Search among crystals that contain mercury for a target longitudinal speed of sound

Which of 9 crystals that contain mercury has a longitudinal speed of sound of 4.0 km/s, within 0.1 km/s? Candidates are calculated one after another with PET-OMAD-S+D3(BJ) in UPET.

The table below lists the mean nearest-neighbour distance of every candidate, as obtained in earlier calculations.

```
candidate              mean nearest-neighbour distance (Å)
Mg2Cd3Hg3S8 (P222)                                    2.45
ZnHg2Te3 (Imm2)                                       2.66
MgZnHgS3 (P3m1)                                       2.37
MgBeHgS3 (P3m1)                                       2.25
Zn2CdHg2Te5 (Imm2)                                    2.69
ZnHgSe2 (P3m1)                                        2.49
Cd2Hg2Te3S (Pm)                                       2.64
MgCdHgS3 (P3m1)                                       2.46
Zn3Cd2HgTe3Se3 (P31m)                                 2.55
```

For crystals that contain mercury, earlier calculations indicate that the longitudinal speed of sound is mostly lower where the mean nearest-neighbour distance is larger. Candidates are selected with this in mind.

For MgBeHgS3, the first candidate, the longitudinal speed of sound comes out as 4.5 km/s. Too high. A larger mean nearest-neighbour distance is chosen next, that of MgZnHgS3 (2.37 Å), which yields 4.3 km/s. The linear estimate based on the last two results is a mean nearest-neighbour distance of 2.55 Å. Zn3Cd2HgTe3Se3, with 2.55 Å, is the closest candidate left, and 3.4 km/s is obtained. A linear estimate from the last two results places the target near a mean nearest-neighbour distance of 2.43 Å. The closest remaining candidate, Mg2Cd3Hg3S8 at 2.45 Å, yields 3.9 km/s. With four runs made in total, this crystal is identified as the one sought.